## Finding the pressure that gives V3Ga (Pm-3n) a chosen density

The target is a density of 7.208 g/cm³ for V3Ga (Pm-3n), with a tolerance of 0.040 g/cm³. Runs with MACE-MPA-0 in MACE 0.3.16 are made at different values of the pressure until it is met. Runs can be carried out at 0, 4, 8 and 16 GPa, and at no other setting.

The search begins at 16 GPa, which yields 7.541 g/cm³.

So far the value is too high. The relevant fact is that pressure raises the density. Accordingly, 8 GPa is tried next. Its result is 7.207 g/cm³.

With this value the target is reached within the tolerance. The search is complete.